Finding the share of Se replaced by S that gives W3TeSe5 (single layer) a chosen lattice parameter b

Using Stillinger-Weber in LAMMPS, we look for the share of Se replaced by S that brings the lattice parameter b of W3TeSe5 (single layer) to 16.916 Å, within 0.030 Å. The runs can only be made at the following settings: 0, 40, 60, 80 and 100 %.

As a starting point, we take 40 %. The result is 17.041 Å. That is too high. To find out which way to move, a second run at 80 % is needed. It gives 16.754 Å.

From the last two runs, a linear estimate gives about 57 %. The run at 60 %, the nearest setting available, yields 16.901 Å. This is within the tolerance, so the search ends after three runs.

All runs described so far are summarised below, in the order in which they were performed.

| share replaced (%) | b (Å) |
|---|---|
| 40 | 17.041 |
| 80 | 16.754 |
| 60 | 16.901 |